To find a crystal among 10 crystals of space group Pm that contain silicon with a density of 6.4 g/cm³ (within 0.1 g/cm³), I calculated candidates one at a time using PBE in VASP 6.6.1. For all candidates, the mean atomic mass is known beforehand:

```
candidate    mean atomic mass (u)
Co3PtSi4                    60.53
Ni3RuSi4                    48.69
SiGe3Sn4                    90.10
CoPt2IrSi4                  94.21
HfV3Si4                     55.46
CoNi2IrSi4                  60.11
CoPdSiGe                    66.52
Si7C                        26.08
CoNi3Si2Ge2                 54.56
HfSiC2                      57.65
```

To pick the next candidate, it helps that earlier results for crystals of space group Pm that contain silicon show the density mostly rising with the mean atomic mass: a higher mean atomic mass tends to mean a higher density.

For CoNi3Si2Ge2, the first candidate, the calculation gives 7.0 g/cm³. Since the result is above the target, I picked Ni3RuSi4, with a lower mean atomic mass of 48.69 u, and got 6.4 g/cm³. With that, the search is over, since this crystal meets the target within tolerance.